### Screening of crystals of four elements by longitudinal speed of sound

We search 15 crystals of four elements for a longitudinal speed of sound of 3.646 km/s, within 0.200 km/s, calculating one candidate at a time with PET-OMat-S in UPET.

The table below lists the mean nearest-neighbour distance of each candidate from earlier calculations.

\begin{tabular}{lrr}
\hline
candidate & structure & mean nearest-neighbour distance (Å) \\
\hline
ZnGaInTe4 & I-4 & 2.708 \\
Hf2AlAsTe2 & P-4m2 & 2.830 \\
YIr2ReSi2 & Cmmm & 2.570 \\
Hf2SiGeO8 & Pm & 1.917 \\
AgHgSCl & Pmma & 2.509 \\
Ga4SbAs2P & P-42m & 2.479 \\
ZrHfTi2Si4 & Pm & 2.538 \\
ZnAlSbSe & R3m & 2.538 \\
TiNb3Al2Ru6 & P-3m1 & 2.675 \\
GaInB6Sb8 & Amm2 & 2.357 \\
Li2TaPO6 & R3 & 1.804 \\
MnFeCoNi9 & Amm2 & 2.476 \\
LaFe2BiO6 & R-3 & 2.067 \\
GaIn2Sb2As & P3m1 & 2.697 \\
Mg6TeSe4S & P3m1 & 2.583 \\
\hline
\end{tabular}

Earlier results for crystals of four elements show that those with a larger mean nearest-neighbour distance mostly have a lower longitudinal speed of sound. This trend guides the choice of candidates.

1. The search begins with GaInB6Sb8. Its longitudinal speed of sound is 4.812 km/s.
2. Being above the target, this calls for a larger mean nearest-neighbour distance. Mg6TeSe4S, at 2.583 Å, gives 4.502 km/s.
3. The value is too high, so we turn to ZnGaInTe4, whose mean nearest-neighbour distance is larger at 2.708 Å. Its result is 2.996 km/s.
4. A linear estimate from the last two results places the target near a mean nearest-neighbour distance of 2.654 Å. The closest remaining candidate is TiNb3Al2Ru6, at 2.675 Å, with 6.231 km/s.
5. This lies above the target. With its larger mean nearest-neighbour distance of 2.697 Å, GaIn2Sb2As is calculated next and gives 3.606 km/s.

The crystal matches the target value 3.646 km/s within the tolerance, which ends the search.